This search goes through 11 films with (100) faces, one at a time, until one shows a minimum direct gap of 4.296 eV within 0.100 eV. Method: r2SCAN+D3(BJ) in the unnamed code.

Known mean nearest-neighbour distance of the candidates, taken from earlier calculations:

```
candidate        crystal structure    film  mean nearest-neighbour distance (Å)
ZnO(100)                  P4_2/mnm   8.3 Å                               1.8839
ZrHfO4(100)                   Pmmn   3.6 Å                               1.9844
MgZn2Te3(100)                 Imm2  10.9 Å                               2.6289
LaSbO4(100)                   Pbcn   8.1 Å                               2.0144
Ag2HgGeSe4(100)              I-42m   5.9 Å                               2.4126
Zn2GeSnAs4(100)                I-4  14.4 Å                               2.4439
ZnP2(100)                   Pna2_1  18.4 Å                               2.2210
KLaHf2O6(100)                I-42m  11.4 Å                               2.1227
Sr2HfSnO6(100)                I4/m   5.6 Å                               2.0787
SiO2(100)                   rutile   8.4 Å                               1.7248
V2O5(100)                     Pmmn   3.5 Å                               1.6654
```

Earlier results for films with (100) faces show that those with a larger mean nearest-neighbour distance mostly have a smaller minimum direct gap. This guides the choice.

First candidate: Sr2HfSnO6(100), with a minimum direct gap of 3.691 eV. That is below the target, so the next candidate should have a smaller mean nearest-neighbour distance: ZrHfO4(100), whose mean nearest-neighbour distance is 1.9844 Å. It gives 4.240 eV. This is the crystal sought, and the search ends.